The task is to find, among 12 crystals of space group Cm, one with a Debye temperature of 312 K, within 10 K. Candidates are calculated one by one with PET-OMAD-S in UPET. The mean atomic mass is known for every candidate. It is given below:

```
candidate      mean atomic mass (u)
Ga5AsP4                       54.74
TaNbC2                        74.47
Ga3InN4                       47.50
NbWAsP3                       74.10
Al3Ga3InAs7                   66.38
Si2Ge2C                       42.69
Al3In3AsP5                    54.60
AlInB4Sb6                     76.30
Si2GeSnC2                     45.26
Ga4B3P7                       37.72
Si6SnC3                       32.33
Y2ScAlGaIn3N8                 48.50
```

We rely on a trend seen in crystals of space group Cm. There, the Debye temperature is mostly lower when the mean atomic mass is higher. The trend applies only to crystals of space group Cm.

First comes NbWAsP3. The calculated Debye temperature is 468 K. This is too high. The next candidate should have a higher mean atomic mass. AlInB4Sb6, at 76.30 u, gives 305 K. This is within the tolerance. The search is complete.